### Value of the pressure for a chosen volume per atom in Zr4WSi5 (R-3m)

At which pressure does the volume per atom of Zr4WSi5 (R-3m) reach 18.39 Å³, within 0.04 Å³? MACE-MPA-0 calculations in MACE answer this. Calculations are available only at the following settings: 0, 2, 4 and 6 GPa.

Starting at 0 GPa, the value comes out as 18.68 Å³. The value so far is too high. Since pressure lowers the volume per atom, the next run uses 4 GPa, which gives 18.09 Å³.

Drawing a straight line through the last two results puts the target near 2.0 GPa. At 2 GPa, the nearest setting, the value is 18.38 Å³. The result meets the target of 18.39 Å³ within the tolerance, so no further run is needed. The search took three runs.